Which of the crystals of space group Amm2 that contain carbon had the mean nearest-neighbour distance we wanted

The search ran over 11 crystals of space group Amm2 that contain carbon, looking for a mean nearest-neighbour distance of 1.9517 Å within 0.0100 Å. Candidates were calculated one after another with PBE in Quantum ESPRESSO. What we knew going in was the mean atomic mass of each candidate, shown below.

```
candidate,mean atomic mass (u)
Ti3VCN3,31
Zr3VCN3,47
Zr3HfCN3,63
W3MoC4,87
Ta2Nb3C2N3,71
GeC7,20
Hf3VCN3,80
Zr3HfC3N,63
In3B5C,46
Mg3B5C,15
Nb2CN,53
```

Earlier work on crystals of space group Amm2 that contain carbon had shown that a higher mean atomic mass mostly meant a larger mean nearest-neighbour distance, so we chose accordingly.

1. The first candidate was Zr3HfCN3, and its mean nearest-neighbour distance came out as 2.2865 Å.
2. That was too high, so the next crystal had a lower mean atomic mass. It was Ti3VCN3, with 31 u, and it gave 2.0968 Å.
3. Since the result was above the target, we moved to a lower mean atomic mass and took Mg3B5C (15 u), which gave 1.9615 Å.

This was the crystal we wanted, so we stopped there.